Locating the biaxial strain in the (001) plane at which AlAs (zinc blende) attains a given band gap

For AlAs (zinc blende), the biaxial strain in the (001) plane is sought at which the band gap equals 1.89 eV to within 0.01 eV. The calculations employ HSE06@PBE and were run in GPAW. The geometries were not relaxed in the present calculations. They had been relaxed earlier with PBE. Runs are possible at -3, -2, -1 and 0 % and at no other settings.

The initial run was made at 0 % and produced 2.14 eV. The first run used the setting at one end of the range, and its value came out too high. That leaves only the settings on one side, so -2 % is tried next. It gives 1.98 eV. A straight line through the last two runs reaches the target at about -3.1 %. The nearest available setting is -3 %, which gave 1.89 eV. The search is therefore complete, having required three runs in total.